This part asks at which strain along [0001] under uniaxial stress the mean nearest-neighbour distance of Si2Ge (P3m1) comes to 2.3888 Å, with a tolerance of 0.0010 Å. To answer this, calculations were run with PBE in VASP 6.6.1. No settings other than -3, -2, -1 and 0 % can be used in the calculations.

Starting at 0 %, the calculated value is 2.3957 Å. At this stage the value is too high. Since stretching a crystal usually moves its atoms apart, the search moved to −1 %, and the calculation there gave 2.3887 Å. With this value inside the tolerance, the search is finished. If the runs are interpolated, the setting for exactly 2.3888 Å comes out as about −0.99 %.